This search looks for the strain along [001] under uniaxial stress that brings the density of Al2InN3 (Cmc2_1) to 4.920 g/cm³, with a tolerance of 0.004 g/cm³, using r2SCAN calculations run in VASP. The calculations are restricted to the following settings: -1.5, -0.75, 0, +0.75 and +1.5 %.

The initial setting is +1.5 %, and it gives 4.857 g/cm³. Because stretching a crystal usually lowers its density, a result that is too low tells us which side of the range to try next. We therefore choose 0 % and obtain 4.900 g/cm³. From a straight line through the latest two values, the target falls at roughly -0.70 %. Running the nearest setting, -0.75 %, gives 4.920 g/cm³. This is within the tolerance of the target, so the search ends here.